Using r2SCAN+D3(BJ) calculations in GPAW, one crystal at a time, we look among 11 crystals that contain gallium for a band gap of 0.522 eV, within 0.050 eV. From earlier calculations we have the mean nearest-neighbour distance for each candidate. These values are shown below.

```
candidate    structure  mean nearest-neighbour distance (Å)
Ga3AlAs4          P3m1                                 2.45
AlGa3Sb2As2         Cm                                 2.50
Ga4TeSe2S         P3m1                                 2.45
AlGaSbAs          Pmm2                                 2.52
Ga8TeSe6S           Cm                                 2.44
GaInTe2         P6_3mc                                 2.68
GaAlAs2         P4/mmm                                 2.64
GaAs          wurtzite                                 2.44
GaCuI4            P2/m                                 2.79
Ga3CuP2S2        P-4m2                                 2.32
Ga3CuP2Te2       P-4m2                                 2.44
```

Earlier results for crystals that contain gallium show that mean nearest-neighbour distance and band gap mostly move in opposite directions, so that a larger mean nearest-neighbour distance tends to go with a smaller value of band gap. We use this to guide the choice among the candidates.

The first candidate is Ga3CuP2Te2, and its band gap comes out as 0.635 eV.

This is too high, so we turn to a crystal with a larger mean nearest-neighbour distance: Ga3AlAs4, whose mean nearest-neighbour distance is 2.45 Å. It gives 1.183 eV.

The step to Ga3AlAs4 went against the rule of thumb and away from the target. The mean nearest-neighbour distance alone does not settle the matter, so we go on. We are above the target and therefore move to a larger mean nearest-neighbour distance. For GaAlAs2, at 2.64 Å, we find 0.000 eV.

From a linear estimate through the last two results, the target should lie at a mean nearest-neighbour distance near 2.56 Å. Of the candidates still open, AlGaSbAs at 2.52 Å is nearest. It gives 0.524 eV.

The result meets the condition, so this is the crystal sought, found after four runs.